Here the question is which of 17 crystals of space group P4/mmm that contain sulfur reaches a density of 5.34 g/cm³, give or take 0.20 g/cm³. The density is computed for one candidate at a time, with r2SCAN in VASP.

For all candidates, the mean atomic mass is known in advance:

| candidate | mean atomic mass (u) |
|---|---|
| CaTiSO2 | 30.40 |
| BaTiSO2 | 49.85 |
| CsCu4S3 | 60.41 |
| SnPbTeS | 121.39 |
| ScP2S4Cl | 33.82 |
| Cd2TeS | 96.12 |
| NaBiS2 | 74.02 |
| KCu4S3 | 48.68 |
| Zn4Se3S | 66.31 |
| ScP2S4I | 45.26 |
| Sr2SeS | 71.57 |
| Sn2TeS | 99.27 |
| ScP2S4Br | 39.38 |
| In2TeS | 97.32 |
| SnPbSeS | 109.24 |
| Hg3SnTe2S2 | 129.97 |
| HgSnTeS | 119.74 |

We can use a trend from earlier results for crystals of space group P4/mmm that contain sulfur: those with a higher mean atomic mass mostly show a higher density.

SnPbTeS is the first candidate. Its result is 6.75 g/cm³. Since the result is above the target, the next candidate should have a lower mean atomic mass. We choose Cd2TeS (96.12 u), which gives 6.52 g/cm³. Because the last result is too high, the next choice is NaBiS2, a crystal with a lower mean atomic mass (74.02 u). It gives 5.40 g/cm³. This matches the target of 5.34 g/cm³ within the tolerance, so this crystal is the one we were looking for, found after three runs.